This search looks among 8 crystals of space group P-1 that contain selenium for a band gap of 1.1 eV, within 0.1 eV, calculating one candidate at a time with PBEsol in Quantum ESPRESSO 7.5. Known values of mean atomic mass for all candidates are as follows.

| candidate | mean atomic mass (u) |
|---|---|
| Na2ZrSe3 | 62 |
| Sn3Se2S2 | 83 |
| CsSb2Se4 | 99 |
| ZnCd3Se4O12 | 46 |
| Na2SnSe3 | 67 |
| Sn3TeSeS2 | 90 |
| TiTaNbVSe8 | 84 |
| Zn3CdSe4O12 | 41 |

Guiding the choice here is a trend from earlier results for crystals of space group P-1 that contain selenium, in which a higher mean atomic mass mostly comes with a smaller band gap.

The search begins with Zn3CdSe4O12, which gives 3.4 eV. Too high. Next comes Sn3Se2S2, whose mean atomic mass is higher at 83 u, and it gives 0.0 eV. Drawing a straight line through the last two results points to a mean atomic mass of about 69 u. Na2SnSe3, with 67 u, is nearest among those left and gives 1.1 eV. The search is complete, since this crystal's result is within the tolerance.